Screening films that contain phosphorus for electron affinity

Which of 11 films that contain phosphorus has an electron affinity of 4.19 eV, to within 0.03 eV? The electron affinity is obtained candidate by candidate from PBEsol calculations in GPAW. The geometries used here come from an earlier relaxation with r2SCAN. The table below lists the band gap of each candidate, taken from earlier calculations.

| candidate | crystal structure | film | band gap (eV) |
|---|---|---|---|
| Sc2BiP(11-20) | P6_3/mmc | 3.8 Å | 0.60 |
| HgP4(010) | P2_1/c | 13.0 Å | 0.46 |
| AlGaIn2P4(010) | Cm | 10.1 Å | 1.05 |
| GaIn3P4(010) | Cm | 6.1 Å | 1.23 |
| AlSiP3(001) | Pnma | 6.1 Å | 1.19 |
| AlGaInP3(010) | Cm | 5.9 Å | 0.60 |
| AlInAsP(100) | Pmn2_1 | 10.2 Å | 1.10 |
| GaBP2(11-20) | R3m | 3.5 Å | 1.55 |
| AlGa4P5(100) | Imm2 | 5.8 Å | 0.45 |
| B4PN3(010) | Cm | 6.8 Å | 1.14 |
| Al2SbP(11-20) | R3m | 16.6 Å | 0.46 |

Earlier calculations on films that contain phosphorus indicate that band gap and electron affinity mostly move in opposite directions: a larger band gap usually accompanies a smaller electron affinity. The candidates are chosen accordingly.

The first candidate is AlSiP3(001), with an electron affinity of 3.86 eV. This is too low, so a crystal with a smaller band gap is taken next: AlGaIn2P4(010), whose band gap is 1.05 eV. It gives 4.33 eV. A straight line through the last two results places the target at a band gap of about 1.09 eV. Of the remaining candidates, AlInAsP(100) comes closest (1.10 eV) and gives 4.18 eV. With its result inside the tolerance, this crystal is the one sought, and no further candidates are examined.